# The thickness of a film with (100) faces required for a target mean nearest-neighbour distance in Ag8Au (I4/mmm)

The aim was to find the thickness of a film with (100) faces for which the mean nearest-neighbour distance of Ag8Au (I4/mmm) equals 2.839 Å within 0.003 Å. All runs used EAM in LAMMPS. Calculations are available only at the following settings: 4.3, 8.6, 12.9 and 17.2 Å.

An initial calculation at 4.3 Å yields 2.779 Å. The first run used the extreme setting and returned a value that was too low. This left settings on a single side of it, of which 12.9 Å was tried next. The result was 2.830 Å. The last step went in the right direction but not far enough, so the next run was made further on, at 17.2 Å. It gives 2.839 Å. With the target of 2.839 Å reproduced within the tolerance, the search is complete.